The aim is to find the pressure at which the band gap of KAuSeO6 (P312) reaches 1.450 eV, within 0.007 eV. Calculations with PBE in PySCF 2.15.1 answer this. Only the settings 0, 4, 8 and 12 GPa are accessible in the calculations.

The search begins at 8 GPa, which gives 1.565 eV. This value is too high. A single run does not show which way to go, so a second run is made at 12 GPa. It gives 1.583 eV. This step went in the wrong direction. A run at 0 GPa, on the other side, yields 1.450 eV. With this result, the target of 1.450 eV is met within the tolerance. The search is complete.